The task is to find the share of O replaced by S at which ZnO (zinc blende) has a mean nearest-neighbour distance of 2.180 Å, to within 0.020 Å. I use PBE in VASP for the runs. Runs are possible at 0, 25, 50, 75 and 100 %, and at no settings outside this list.

Starting at 0 %, I get 2.004 Å. Run one was made at the extreme setting and fell short of the target. With the remaining settings all on one side, 50 % came next. Its result was 2.126 Å. A straight line through the last two runs reaches the target at about 72 %. The nearest available setting is 75 %, which gives 2.176 Å. This result is close enough to the target of 2.180 Å, and I end the search after three runs.

For reference, here are all the runs from this workflow in the order in which they were carried out.

```
share replaced (%)	mean nearest-neighbour distance (Å)
0	2.004
50	2.126
75	2.176
```